## Worked example: the pressure at which GaInSb2 (R3m) reaches a given lattice parameter c

We wish to know the pressure at which the lattice parameter c of GaInSb2 (R3m) comes to 22.05 Å, give or take 0.04 Å. Calculations with PBE, carried out in VASP, will settle the question. We are restricted to the settings 0, 1.5, 3 and 6 GPa, since runs are possible at these and at no others.

The first run, at 0 GPa, gives 22.31 Å.

Our value is too high at this stage. Since pressure usually shortens the lattice parameters, the next setting to try is 1.5 GPa, and it gives 22.06 Å. We are within the tolerance, so the search is complete.